The question here is which of 10 crystals of space group Cmcm that contain nitrogen has a density of 4.83 g/cm³, within 0.05 g/cm³. The density is calculated with rev-vdW-DF2 in VASP, one candidate at a time.

We already know the mean atomic mass of all the candidates. They are listed here:

```
candidate  mean atomic mass (u)
B2SbN3                    30.90
YGaBN3                    35.24
GaP2N3                    28.95
GaB2N3                    22.23
AlGaBN3                   24.92
AlIn2N3                   49.77
YAlBN3                    28.12
AuC2N3                    43.84
AlGa2N3                   34.74
AlInBN3                   32.44
```

What helps here is that, for crystals of space group Cmcm that contain nitrogen, earlier results show a higher mean atomic mass mostly going with a higher density. I picked candidates on that basis. First came AlGaBN3. Its density came out at 4.11 g/cm³. Too low, so the search moved to a higher mean atomic mass. The next candidate, AlGa2N3 with 34.74 u, gave 5.30 g/cm³. A straight line through the last two results puts the target at a mean atomic mass of about 30.86 u. Of the candidates left, B2SbN3 comes nearest, at 30.90 u, and it gave 4.58 g/cm³. The linear estimate from the last two results is a mean atomic mass of about 32.23 u. The remaining candidate nearest to that is AlInBN3, at 32.44 u, and it gave 4.85 g/cm³. Since that is close enough to 4.83 g/cm³, this crystal is the one the search was meant to find, and the search ends after four runs.